We want a crystal with a minimum direct gap of 2.7 eV, to within 0.1 eV, from a list of 13 crystals of space group P3m1. The calculations, with HSE06@PBE in GPAW, go one candidate at a time. The crystal structures used here had been relaxed beforehand with a different method, PBE. The mean atomic mass needs no new calculation, since it is known for every candidate. Here it is.

| candidate | mean atomic mass (u) |
|---|---|
| ZnCd3Te4 | 114.13 |
| MgZn2HgS4 | 60.49 |
| ZnCd2Se3 | 87.85 |
| CsAu3AsCl | 139.03 |
| MgZn3S4 | 43.59 |
| YAgSe2 | 88.68 |
| Sr3GeSe | 82.89 |
| MgZn5O6 | 37.27 |
| AlGa2As2P | 57.87 |
| MgZn2Cd3O6 | 49.02 |
| In6AsP5 | 76.56 |
| Si3Ge5 | 55.93 |
| HfSi5C6 | 32.58 |

The choice of candidates is guided by what earlier results show for crystals of space group P3m1: a higher mean atomic mass usually comes with a smaller minimum direct gap.

We start with Sr3GeSe. Its minimum direct gap is 1.2 eV. Too low, so we move to a lower mean atomic mass. The choice is MgZn5O6, whose mean atomic mass is 37.27 u, and its result is 2.7 eV. The target of 2.7 eV has now been reached closely enough, and this crystal ends the search after two runs.